Our task is to find a crystal. It should have a mean nearest-neighbour distance of 1.896 Å, within 0.030 Å. The candidates are 10 crystals that contain zinc, and we calculate them one by one with PBEsol in VASP 6.6.1. Each candidate has a known mean atomic mass. The following table lists them.

| candidate | mean atomic mass (u) |
|---|---|
| Zn3Co3As2 (Pmm2) | 65.3 |
| Zn2Al3InO8 (Cm) | 32.5 |
| Zn6WTeN8 (Pm) | 51.0 |
| Zn3CdHgTe5 (Cm) | 114.7 |
| Zn2Al3 (C2/m) | 42.3 |
| ZnS (NiAs type) | 48.7 |
| ZnCd4Te4Se (R3m) | 110.4 |
| Cs6ZnSnTe6 (Cm) | 124.8 |
| Mg3Zn2SnO6 (Cm) | 34.9 |
| Ca4ZnCdN4 (Cmmm) | 39.4 |

Earlier work on crystals that contain zinc gives us a hint. If the mean atomic mass is higher, the mean nearest-neighbour distance is mostly larger as well. We follow this hint when choosing. The first candidate is Zn3Co3As2. Its mean nearest-neighbour distance comes out as 2.328 Å. The result is above what we want. We turn to Zn2Al3InO8, which has a lower mean atomic mass of 32.5 u. Its calculation gives 1.887 Å. Here we have found the crystal we were looking for. No more candidates need checking.